The target is a minimum direct gap of 1.837 eV for SnSiO4 (Cmmm), with a tolerance of 0.020 eV. The biaxial strain in the (001) plane is varied between runs, each calculated with LDA in ABINIT. The structures used here are those obtained earlier by relaxation with PBEsol. At settings other than -0.75, 0, +0.75 and +1.5 %, no runs could be done.

Starting at 0 %, one obtains 2.062 eV. This value is too high. Since a single run does not indicate in which direction to proceed, a second run is made at -0.75 %. It gives 2.190 eV. A straight line through the last two runs reaches the target at about +1.32 %. The nearest available setting is +1.5 %, which gives 1.825 eV. At +1.5 % the value is 1.825 eV, which satisfies the target. In all, three runs were required.